For AlIn3As3N (P3m1), I searched for the biaxial strain in the (0001) plane that gives a volume per atom of 24.42 Å³ within 0.06 Å³, using r2SCAN in the unnamed plane-wave code. The setting can only take the values -1.2, 0, +1.2 and +2.4 %.

A first run at 0 % yields 23.58 Å³.

The value so far is too low. Since stretching a crystal usually gives it more volume, the next setting to try is +2.4 %, which gives 24.38 Å³.

That is close enough to 24.42 Å³ to be within the tolerance, so no further runs are needed.